**TaC (rock salt): setting the lattice parameter a by pressure**

This entry tracks a search over pressure for TaC (rock salt). The target is a lattice parameter a of 4.4336 Å within 0.0020 Å, and each run uses PBE in GPAW. Of all possible settings, only 0, 2.5, 5, 7.5 and 10 GPa can be used in a run.

First run at 0 GPa: 4.4773 Å. Current result is too high, and pressure usually shortens the lattice parameters. That points to 2.5 GPa, which comes out at 4.4660 Å.

A straight line through the last two runs reaches the target near 9.7 GPa. The nearest available setting is 10 GPa, which gives 4.4344 Å. That is within tolerance, so the search stops here.